We want the mean nearest-neighbour distance of Zr3HfO8 (Pm) to come to 2.1174 Å, give or take 0.0007 Å, and we look for the biaxial strain in the (001) plane that does this. Each run is a MACE-MPA-0+D3(BJ) calculation in MACE 0.3.16. Our choice is restricted to -2.4, -1.2, 0, +1.2 and +2.4 %, because these are the only settings at which a run can be done.

We begin with 0 %, which gives 2.1104 Å.

The result falls short of the target. To see which way to go, we make a second run at -1.2 %, giving 2.1141 Å.

From the last two runs, a straight line suggests -2.3 %. We take the nearest available setting, -2.4 %, and obtain 2.1173 Å.

The target is met at -2.4 %, where the result is 2.1173 Å. In all we needed three runs.

The table below lists every run described above, in the order in which it was made.

| strain (%) | mean nearest-neighbour distance (Å) |
|---|---|
| 0 | 2.1104 |
| -1.2 | 2.1141 |
| -2.4 | 2.1173 |